Using the unnamed code with PBE, several runs were made to find the biaxial strain in the (001) plane at which Ti3Co2NiSi3 (Amm2) has a volume per atom of 13.30 Å³, allowing a difference of 0.02 Å³. No settings other than 0, +0.75, +1.5 and +2.25 % can be used in the calculations.

The search starts at +0.75 %, where the result is 13.17 Å³.

Because stretching a crystal usually gives it more volume, and the value at this point is too low, it makes sense to move to +2.25 %. This run gave 13.42 Å³.

A linear estimate from the last two runs gives about +1.53 %. The next run is therefore made at +1.5 %, the nearest available setting, and gives 13.30 Å³.

This is within the tolerance of the target, so the search ends here.